The question is which of 9 crystals of space group P-6m2 has a density of 5.234 g/cm³ to within 0.200 g/cm³. The density is obtained candidate by candidate from PET-MAD-S 1.6 calculations in UPET 0.3.1.

The mean atomic mass is already known for every candidate and is listed below:

```
candidate,mean atomic mass (u)
NbRuMoC,75.5
InAu2Bi,179.4
Ba2Na2CS,60.8
V6BiSb,79.5
LuSc2AlO6,38.8
ZrBeB,37.0
Mg2PCl,28.8
LaMg2Te3F,84.2
Ti4InSnC2,56.1
```

Since earlier results for crystals of space group P-6m2 show that a higher mean atomic mass mostly comes with a higher density, we choose the next candidate with this in mind. Beginning with NbRuMoC, we find a density of 9.448 g/cm³. That is too high, so the next candidate should have a lower mean atomic mass: Mg2PCl, with 28.8 u, which gives 2.091 g/cm³. A linear estimate based on the last two results gives a mean atomic mass of about 48.8 u, and Ti4InSnC2, with 56.1 u, is closest among the remaining candidates. Its result is 6.219 g/cm³. On a straight line through the last two points, the target corresponds to a mean atomic mass of about 49.6 u. We therefore take LuSc2AlO6, whose mean atomic mass of 38.8 u is the closest left, and obtain 5.406 g/cm³. This crystal satisfies the target of 5.234 g/cm³, which ends the search.